TiRe2Mo (Heusler): volume per atom controlled by biaxial strain in the (110) plane

A series of SCAN calculations with VASP 6.6.1 was used to identify the biaxial strain in the (110) plane at which the volume per atom of TiRe2Mo (Heusler) comes to 14.318 Å³, within 0.030 Å³. Calculations are available only at the following settings: -3, -2, -1 and 0 %.

The first run, at 0 %, gives 14.843 Å³.

Because stretching a crystal usually gives it more volume, a value that is too high indicates on which side the target lies. The next run was therefore made at -2 % and yielded 14.479 Å³.

A straight line through the last two runs reaches the target at about -2.9 %. The nearest available setting, -3 %, gives 14.304 Å³.

The result is within the tolerance, so no further runs were required.